Which of 10 crystals that contain manganese has a mean nearest-neighbour distance of 2.5734 Å, within 0.0300 Å? The mean nearest-neighbour distance is calculated with PBE in VASP, one candidate at a time. The table lists the known mean atomic mass for each candidate.

```
candidate           mean atomic mass (u)
MgMnGe2N4 (Cm)                     35.07
MnFePt (Fmm2)                     101.95
Mn3IrN (P-4m2)                     74.21
Mn3HgTe4 (P-3m1)                  109.48
Cs2NaMnF6 (Fm-3m)                  45.77
CaMnSe3 (I4/mcm)                   66.39
MnAg7As4 (P-42m)                   92.48
MnZnCd2S4 (Cm)                     59.17
MnSi (zinc blende)                 41.51
MnO (C2/m)                         35.47
```

The choice is guided by earlier results for crystals that contain manganese: where the mean atomic mass is higher, the mean nearest-neighbour distance is mostly larger as well.

Starting with MnZnCd2S4 gives 2.4245 Å. Below the target. Mn3IrN has a higher mean atomic mass, 74.21 u, and gives 2.0758 Å. Mn3IrN breaks the rule of thumb by moving away from the target. The mean atomic mass is not the only factor. The search continues from here. Since the value is too low, Mn3HgTe4 is tried next for its higher mean atomic mass of 109.48 u. It gives 2.8758 Å. Linear estimate: a mean atomic mass of about 96.15 u. Nearest remaining candidate: MnAg7As4, at 92.48 u. Result: 2.5716 Å. This crystal meets the target of 2.5734 Å, and the search ends after four runs.